Search among crystals of space group I4/mmm for a given formation energy

The question is which of 10 crystals of space group I4/mmm reaches a formation energy of −0.64 eV/atom, with a tolerance of 0.04 eV/atom. Candidates are calculated individually with AM05 in VASP 6.6.1.

The table lists the mean nearest-neighbour distance of each candidate, taken from earlier calculations.

| candidate | mean nearest-neighbour distance (Å) |
|---|---|
| TaNi2Si2 | 2.332 |
| ThRu2Sn2 | 2.735 |
| ThRu2Si2 | 2.543 |
| ThRu2Pb2 | 2.781 |
| NbNi2Si2 | 2.336 |
| Sc2PC2 | 1.929 |
| AgRu3 | 2.663 |
| AgAu2 | 2.808 |
| ThRu2Ge2 | 2.596 |
| TiVGe | 2.559 |

Earlier results for crystals of space group I4/mmm show that those with a larger mean nearest-neighbour distance mostly have a higher formation energy. This guides the choice of the next candidate. NbNi2Si2 is calculated first and gives −0.69 eV/atom. The value falls short of the target, so the search moves to a larger mean nearest-neighbour distance. ThRu2Si2, at 2.543 Å, gives −0.97 eV/atom. The result for ThRu2Si2 moved away from the target, against the rule of thumb, so mean nearest-neighbour distance alone does not decide the outcome. The search continues. Since the value is below the target, a crystal with a larger mean nearest-neighbour distance is chosen next. This is ThRu2Sn2 (2.735 Å), which gives −0.30 eV/atom. Fitting a straight line to the last two points gives a target mean nearest-neighbour distance near 2.638 Å. AgRu3, with 2.663 Å, is the nearest candidate left and gives 0.55 eV/atom. The value for AgRu3 went the wrong way, which shows that mean nearest-neighbour distance does not fully determine the result. The search continues. To bring the value down, TiVGe is calculated next, with a smaller mean nearest-neighbour distance of 2.559 Å. It yields −0.63 eV/atom. The result matches the target of −0.64 eV/atom within the tolerance, so this crystal is the one sought.